We searched for the pressure that brings the volume per atom of GaAs (Pa-3) to 20.46 Å³ within 0.08 Å³, using PET-OMAD-S in UPET 0.3.1. The possible settings are 0, 1.5, 3 and 6 GPa, and no others.

The run at 0 GPa comes first and gives 20.89 Å³. 3 GPa is run next, because the value is too high and pressure lowers the volume per atom. It gives 19.97 Å³. A linear estimate from the last two runs puts the target at about 1.4 GPa, so we run the closest setting, 1.5 GPa, and get 20.41 Å³. That is within tolerance, so no further run is needed. The search took three runs.